### Lattice parameter c of AsI3 (R-3) as a function of pressure

The question here is at which pressure the lattice parameter c of AsI3 (R-3) comes within 0.0500 Å of 20.5234 Å. I answered it with r2SCAN+D3(BJ) calculations in GPAW. I can only run the calculation at the following settings: 0, 0.5, 1 and 1.5 GPa.

A first calculation at 1 GPa gives 19.7936 Å. So far the value is too low. Since pressure usually shortens the lattice parameters, I moved to 0 GPa, which gives 20.5514 Å. The result meets the target of 20.5234 Å within the tolerance, so the search ends after two runs.